For Pr2O3 (P-3m1), we searched for the strain along [0001] under uniaxial stress at which the volume per atom equals 14.443 Å³ to within 0.007 Å³, using PBEsol as implemented in VASP 6.6.1. Runs could be performed only at -1, -0.5, 0, +0.5 and +1 %.

A first run at −1 % gives 14.428 Å³.
At this point the value is too low. It is known that stretching a crystal usually gives it more volume. Following this, we chose −0.5 %, which gives 14.464 Å³.
Settings −1 % and −0.5 % are adjacent, and their results enclose the target of 14.443 Å³. Neither is close enough, however. The best available choice is −1 %, which gives 14.428 Å³. Drawing a straight line between the two results, one would expect the target near −0.79 %.